Runs with MACE-MPA-0 in MACE 0.3.16 determine at which biaxial strain in the (110) plane the volume per atom of CoRuSiGe (P4mm) comes to 12.774 Å³, within 0.030 Å³. No settings other than -3, -2, -1 and 0 % are available for runs.

First run at 0 %: 13.168 Å³. The value so far is too high. Since stretching a crystal usually gives it more volume, the next run uses -2 %, which gives 12.763 Å³. This meets the target within the tolerance. The search ends after two runs.